Among 10 crystals of two elements, we search for one with a density of 18.04 g/cm³, within 0.30 g/cm³. Candidates are calculated one at a time with SevenNet-0 in SevenNet. For all candidates, the mean atomic mass is known beforehand:

| candidate | structure | mean atomic mass (u) |
|---|---|---|
| SiO2 | C2/c | 20 |
| NiCu2 | Immm | 62 |
| PtMo3 | Pm-3n | 121 |
| Mn3As | Pm-3n | 60 |
| CdF2 | fluorite | 50 |
| SiGe7 | P3m1 | 67 |
| Rb3Bi | Fm-3m | 116 |
| In3Ni2 | P-3m1 | 92 |
| BePd | CsCl type | 58 |
| FePt3 | Cu3Au type | 160 |

For crystals of two elements, earlier results show mean atomic masses and densities rising together in most cases, and the choice of candidates follows this.

NiCu2 comes first and gives 9.03 g/cm³. The value is below the target. A candidate with a higher mean atomic mass, PtMo3 at 121 u, gives 12.68 g/cm³. Too low, so we move to a higher mean atomic mass: FePt3, with 160 u, gives 18.20 g/cm³. With the target of 18.04 g/cm³ met within tolerance, this crystal ends the search. In total, three runs were made.